The aim is to find, by calculation with PBE in VASP 6.6.1, the strain along [1-100] under uniaxial stress for which the density of AlGa2InO6 (R3) equals 6.06 g/cm³ within 0.01 g/cm³. Calculations are available at -4.5, -3, -1.5 and 0 % and at no other settings.

A first calculation is made at 0 % and returns 5.96 g/cm³. It is known that stretching a crystal usually lowers its density. Given a value that is too low, the search turns to -3 %, where the result is 6.03 g/cm³. According to a straight line through the two most recent results, the target lies at about -4.3 %. Since the nearest setting available is -4.5 %, the next run is made there and gives 6.06 g/cm³. With this result inside the tolerance, the search stops here, having taken three runs.